# Tuning the density of Sn2PI (Pmc2_1) by biaxial strain in the (100) plane

Target: a density of 5.308 g/cm³ for Sn2PI (Pmc2_1), within 0.007 g/cm³. I vary the biaxial strain in the (100) plane and calculate with rev-vdW-DF2, using VASP 6.6.1. The available settings are -2.25, -1.5, -0.75 and 0 %, and nothing in between.

The first run, at 0 %, gives 5.261 g/cm³. The value so far is too low. Since stretching a crystal usually lowers its density, I moved to -1.5 %, which gave 5.358 g/cm³.

A straight line through the last two runs reaches the target at about -0.73 %. The nearest setting available is -0.75 %, which gives 5.310 g/cm³. That is within the tolerance, so I stop here.